This search goes through 15 crystals that contain indium one at a time, calculating the band gap with revPBE in PySCF 2.15.1, until one reaches 0.448 eV within 0.070 eV. The geometries used here come from an earlier relaxation with PBE. Each candidate's mean atomic mass is already on hand and is given in the table below.

```
candidate     structure  mean atomic mass (u)
GaIn5As6             Pm                  91.1
InPt3        Cu3Au type                 175.0
ScAl2InN4          P3m1                  33.7
Al2In2AsP3         Cmm2                  56.4
Ta3In             Fm-3m                 164.4
InSn          NiAs type                 116.8
AlInAsP            P3m1                  61.9
Ga2In2AsP3         Cmm2                  67.1
InAgSO             P3m1                  67.7
YAl2InN4           P3m1                  39.2
Al3InAsP3          Pmm2                  45.5
GaIn5Sb6             Pm                 114.5
InSb        zinc blende                 118.3
Al2GaInP4         P-4m2                  45.3
GaIn5P6              Pm                  69.1
```

The choice is steered by earlier results for crystals that contain indium, in which mean atomic mass and band gap mostly move in opposite directions, a higher mean atomic mass going with a smaller band gap.

Starting with GaIn5As6: 0.000 eV. As the result is below the target, the next candidate should have a lower mean atomic mass. AlInAsP, at 61.9 u, comes out at 0.753 eV. A straight line through the last two results puts the target at a mean atomic mass of about 73.7 u. Of those left, GaIn5P6 (69.1 u) is nearest, and it gives 0.514 eV. This is the crystal we were looking for, so the search stops here.